We want the thickness of a film with (110) faces at which LiCdAs (half-Heusler) has a minimum direct gap of 0.992 eV, with a tolerance of 0.030 eV. Each run is a PBEsol+D3(BJ) calculation in GPAW. Before these calculations, the structures had been relaxed with PBE, which is a different method. The available settings are 4.5, 6.7, 8.9 and 11.2 Å. Values between them cannot be run.

We start at 11.2 Å. The result is 0.327 eV. The result of the first run, made at the edge of the range of settings, was below the target. This leaves settings on one side only. Of these, 8.9 Å is run next, with the result 0.481 eV. The target is not yet reached, but the direction is correct. The next setting is 6.7 Å, which gives 0.503 eV. That was a step in the right direction, though not far enough. At 4.5 Å, further on, the result is 0.984 eV. No further runs are needed, because this value is within the tolerance. In total, the search took four runs.